Calculations with rev-vdW-DF2, run in Quantum ESPRESSO, are used to find the biaxial strain in the (0001) plane that gives WC (R3m) a mean nearest-neighbour distance of 2.1872 Å within 0.0010 Å. The runs are restricted to the settings -3.6, -2.4, -1.2 and 0 %. Intermediate values cannot be computed.

At -2.4 %, the first calculation yields 2.1705 Å. As stretching a crystal usually moves its atoms apart, and the present result is too low, the setting 0 % lies on the appropriate side. Its run gives 2.1867 Å. This agrees with the target of 2.1872 Å within the tolerance. The search stops.